Target: an estimated Vickers hardness of 5.7 GPa, within 0.2 GPa. Candidates: 11 crystals that contain gallium. Method: PET-OMat-S in UPET, one candidate at a time.

For each candidate, the formation energy is known from earlier calculations. The table shows these values.

| candidate | structure | formation energy (eV/atom) |
|---|---|---|
| Al3GaSbAs3 | Imm2 | −0.342 |
| GaIn3Sb2As2 | Pmm2 | −0.159 |
| Ga2BAsP2 | I-4m2 | −0.153 |
| GaIn5As3P3 | P31m | −0.235 |
| Al2Ga2InP5 | R3m | −0.446 |
| Al3GaSb3As | R3m | −0.202 |
| GaInP2 | P3m1 | −0.289 |
| AlGa4P3N2 | R3m | −0.339 |
| AlGa2P2N | Imm2 | −0.446 |
| Ga8SbAs2P5 | R3m | −0.329 |
| Ga3Sb2P | Imm2 | −0.199 |

The search relies on a rule for crystals that contain gallium. From earlier results, those with a higher formation energy mostly show a lower estimated Vickers hardness.

We start with Ga8SbAs2P5. It gives 6.1 GPa.

Too high. We pick a candidate with a higher formation energy, GaInP2 (−0.289 eV/atom). The result is 5.6 GPa.

The search is complete. This is the crystal it was looking for.